Finding the pressure that gives LiZr2BiSe6 (Pmm2) a chosen volume per atom

We want to find the pressure at which LiZr2BiSe6 (Pmm2) has a volume per atom of 28.13 Å³, give or take 0.06 Å³. To find it, we run PBEsol calculations in VASP 6.6.1. The available settings are limited to 0, 0.5, 1, 1.5 and 2 GPa.

The first calculation is done at 0 GPa. It comes out at 28.50 Å³. Our current value is too high, and pressure lowers the volume per atom. The search therefore moves to 1 GPa, which gives 27.87 Å³. A linear estimate from the last two runs points to about 0.59 GPa. The nearest setting we can use is 0.5 GPa, and it gives 28.17 Å³. This is close enough to the target, and no further runs are needed.